Suppose we need LaLuAl2O6 (I-42m) with a lattice parameter c of 7.555 Å, within 0.003 Å. Which pressure achieves this? Calculations with PBE in VASP 6.6.1 will tell. Calculations are available only at the following settings: 0, 1.5, 3 and 6 GPa.

To start, we try 0 GPa, which gives 7.581 Å.

The value so far is too high. Because pressure usually shortens the lattice parameters, the next setting should lie on the side this indicates, so we try 3 GPa. It gives 7.555 Å. Here the result meets the target within the tolerance, and the search is complete after two runs.